From a set of 13 crystals of space group P-4m2, a crystal with an elastic constant C33 of 113.7 GPa, within 6.0 GPa, is to be found by successive PBE calculations with VASP 6.6.1.

The volume per atom of each candidate, as known from earlier calculations, is listed in the following table.

\begin{tabular}{lr}
\hline
candidate & volume per atom (Å³) \\
\hline
Zn3Sn2PbP6 & 23.66 \\
InAuP2 & 23.06 \\
Ga2AsP & 22.23 \\
SiGe3 & 22.81 \\
CdHgS2 & 26.55 \\
InBN2 & 10.19 \\
InBP2 & 18.07 \\
Al2BiAs & 28.02 \\
YGaP2 & 25.96 \\
Cu2SeO & 15.57 \\
InBAs2 & 20.87 \\
HgCdTe2 & 36.60 \\
YGaN2 & 14.95 \\
\hline
\end{tabular}

For crystals of space group P-4m2, it is known from earlier results that the elastic constant C33 is mostly lower where the volume per atom is larger. This relation is applied when candidates are chosen.

YGaN2 is calculated first and gives 160.6 GPa.

As the result is too high, InBP2 is calculated next, its volume per atom of 18.07 Å³ being larger. It yields 192.2 GPa.

Against the rule of thumb, InBP2 gives a value further from the target. The volume per atom is therefore not the only relevant factor, and further candidates are examined. A larger volume per atom is sought next because the value is too high, and Zn3Sn2PbP6, with a volume per atom of 23.66 Å³, gives 93.1 GPa.

A linear estimate from the last two results puts the target near a volume per atom of 22.50 Å³. The nearest remaining candidate, Ga2AsP, with 22.23 Å³, yields 112.0 GPa.

The target of 113.7 GPa is thus met by this crystal, and no further candidates were examined.